Which pressure gives TaMo3N4 (R-3m) a volume per atom of 10.130 Å³, to within 0.020 Å³? This is determined by calculations with r2SCAN in VASP. No settings other than 0, 3, 6 and 12 GPa can be run.

At 0 GPa, the result is 10.316 Å³. Pressure lowers the volume per atom. With the value too high, 6 GPa is the next setting, and it yields 10.140 Å³. That meets the target of 10.130 Å³. Search complete.